What thickness of a film with (110) faces gives Ba4P2O (Cmce) the wanted mean nearest-neighbour distance

I want the thickness of a film with (110) faces at which Ba4P2O (Cmce) has a mean nearest-neighbour distance of 2.8159 Å, to within 0.0020 Å. The runs are r2SCAN calculations in the unnamed code. I can only run the calculations at 6.5, 9.7, 13 and 16.2 Å.

The first setting I try is 16.2 Å. Result: 2.8208 Å. The first run already sat at an end of the available settings and gave a value that is too high. Only one direction is left to try. I took 9.7 Å, which gives 2.7919 Å. The results at 9.7 Å and 16.2 Å bracket the target. I try 13 Å, in between, and get 2.8157 Å. That is inside the tolerance, and I need no further runs.